Locating the strain along [110] under uniaxial stress at which SiGe (zinc blende) attains a given volume per atom

At which strain along [110] under uniaxial stress does the volume per atom of SiGe (zinc blende) come to 21.532 Å³, within 0.020 Å³? This was determined from HSE06 calculations performed in the unnamed plane-wave code. Runs are available at 0, +0.75, +1.5 and +2.25 % and at no other settings.

An initial calculation at +2.25 % returned 21.677 Å³. It is known that stretching a crystal usually gives it more volume. With the current value too high, the search moved to +1.5 %, where the result was 21.579 Å³. The last step moved in the right direction but not far enough, so the next calculation was made further on, at +0.75 %. It gave 21.481 Å³. No setting met the tolerance. The target of 21.532 Å³ lies between the results for +0.75 % and +1.5 %, which are neighbouring settings, but neither result is close enough. The nearer of the two is +1.5 %, with 21.579 Å³, and linear interpolation between them places the target at about +1.14 %.